This search goes through 9 crystals that contain gallium to find one with a bulk modulus of 196.3 GPa, within 5.0 GPa. Candidates are calculated one by one with r2SCAN, using VASP.

Earlier calculations give the formation energy of each candidate, as listed below.

| candidate | formation energy (eV/atom) |
|---|---|
| GaInAg2S4 (I-42m) | -0.5905 |
| AlGa2As3 (I-4m2) | -0.5140 |
| Ga2Pt (antifluorite) | -0.6364 |
| GaAlP2 (P3m1) | -0.6243 |
| GaN (P4_2/mnm) | -0.6234 |
| Ga3As2N (Cmc2_1) | -0.3962 |
| GaAgHg2SeS3 (Cm) | -0.4047 |
| Ga4SbAs3 (P6_3mc) | -0.3650 |
| ScGaO3 (R3c) | -2.9474 |

For crystals that contain gallium, earlier results give a useful rule: when the formation energy is higher, the bulk modulus is mostly lower. The choice below follows this rule. First, AlGa2As3 is calculated. The result is a bulk modulus of 74.1 GPa. The value is short of the target, so a crystal with a lower formation energy comes next. For ScGaO3, with -2.9474 eV/atom, the result is 194.7 GPa. The value is within the tolerance. This crystal is therefore the one sought, and the search ends after two runs.